The question was at which biaxial strain in the (0001) plane the strain normal to the plane of AlGa2InO6 (R3) reached −1.833 %, within 0.200 %. I answered it with calculations using PBEsol in ABINIT 10.8.3. The calculations could only be run at -2.4, -1.2, +1.2 and +2.4 %.

At +1.2 %, the first result was −0.897 %.

The result so far was too high, and a crystal that is stretched in a plane usually gets thinner across it. That pointed to +2.4 % as the next setting, which gave −1.758 %. That was within the tolerance of the target, so the search stopped there.